## Tuning the change in volume per atom of BaSnCO (P3m1) by changing the pressure

In this example we wanted to know at which pressure the change in volume per atom of BaSnCO (P3m1) reached −3.67 %, within 0.20 %. We answered this with PBEsol calculations in VASP. We could only run calculations at 1, 2, 3 and 4 GPa, so we limited the search to these settings.

We began with a run at 2 GPa, which gave −2.62 %. The value was above the target, but a single run did not show the direction to move in. We tried 4 GPa next and got −4.88 %.

The last two runs defined a straight line, which met the target at about 2.9 GPa. We chose 3 GPa as the nearest setting, and it gave −3.79 %. This was within the tolerance, so the search stopped here.

To review the procedure, the table below shows every run in the order in which it was performed.

<table>
<tr><th>pressure (GPa)</th><th>change in volume (%)</th></tr>
<tr><td>2</td><td>−2.62</td></tr>
<tr><td>4</td><td>−4.88</td></tr>
<tr><td>3</td><td>−3.79</td></tr>
</table>